## Target change in volume per atom: a search across point defects in crystals that contain selenium

Which of 14 point defects in crystals that contain selenium has a change in volume per atom of -1.3 %, within 0.2 %? To answer this, I calculated the change in volume per atom of one candidate after another with PBE+D3(BJ) in VASP.

Each candidate's distance to the site's neighbours was already available from earlier calculations. I list them here.

```
candidate	crystal structure	defect	mean distance to neighbours (Å)
NbWSe4	P-6m2	In-doped, cell of 24 atoms	2.70
Mo2Se3S	P-6m2	16.7% I	2.83
Sn2Te2SeS	P3m1	I-doped, cell of 24 atoms	3.10
Sb2SeSI2	Pmc2_1	Bi-doped, cell of 24 atoms	3.01
Ga8Se5S3	P3m1	4.17% Si	2.38
W3MoSe7S	P3m1	Bi-doped, cell of 36 atoms	2.80
VWSe2S2	P3m1	Bi-doped, cell of 24 atoms	2.70
ZrHf3SeS7	Cm	Nb-doped, cell of 24 atoms	2.50
Al2SeS	R3m	Br-doped, cell of 32 atoms	2.68
Se	P3_221	3.7% P	2.32
WSe2	P6_3/mmc	As-doped, +4.5% biaxial strain in the (0001) plane, cell of 24 atoms	2.58
HfSe2	CdI2 type	Zr-doped, cell of 27 atoms	2.68
GaIn3Se3S	P3m1	Cd-doped, +3% biaxial strain in the (0001) plane, cell of 32 atoms	2.68
Sb4Se3S3	P2_1/m	12.5% Cd	2.78
```

Among point defects in crystals that contain selenium, a larger distance to the site's neighbours has mostly gone with a larger change in volume per atom in earlier results, and I chose candidates accordingly.

1. Starting with Mo2Se3S with 16.7% I, I obtain 3.5 %.
2. The value is above the target. Moving to a smaller distance to the site's neighbours, I calculated Ga8Se5S3 with 4.17% Si, whose distance to the site's neighbours is 2.38 Å, and found -0.6 %.
3. Since the result exceeds the target, the next candidate has a smaller distance to the site's neighbours. I took Se with 3.7% P (2.32 Å) and obtained -1.3 %.

That is within the tolerance of the target, and I stopped the search at this crystal.